For Ba2LaTaO6 (R-3), the biaxial strain in the (10-10) plane is varied until the calculated mean nearest-neighbour distance equals 2.185 Å within 0.001 Å. All runs use HSE06 in the unnamed code. Calculations are available only at the settings -2.4, -1.2, 0, +1.2 and +2.4 %.

The search begins at -2.4 %, where the result is 2.168 Å. At this stage the value was too low. It is known that stretching a crystal usually moves its atoms apart. The search therefore turned to -1.2 %, and the result was 2.174 Å. A straight line through the last two runs reaches the target at about +1.0 %. The nearest available setting is +1.2 %, which gives 2.184 Å. The result falls within the tolerance, which ends the search after three runs.

The following table summarizes every run in the order in which it was performed.

| strain (%) | mean nearest-neighbour distance (Å) |
|---|---|
| -2.4 | 2.168 |
| -1.2 | 2.174 |
| 1.2 | 2.184 |